The search concerned YPtSb (half-Heusler): at which biaxial strain in the (001) plane would its band gap be 0.327 eV, within 0.010 eV? It was carried out with LDA in FLEUR MaX-R8.1. The crystal structures had been relaxed beforehand with PBEsol. Calculations could be performed at -2, -1, 0 and +2 %, and at these settings alone.

The value obtained in the first run, at +2 %, was 0.000 eV. A value that was too low came from the first run, which had used the outermost setting. This left settings on a single side, and the run with -1 % that came next gave 0.293 eV. The previous step had fallen short of the target while going in the right direction, so -2 % was taken next. It gave 0.325 eV. This result met the target of 0.327 eV within the tolerance, which ended the search after three runs.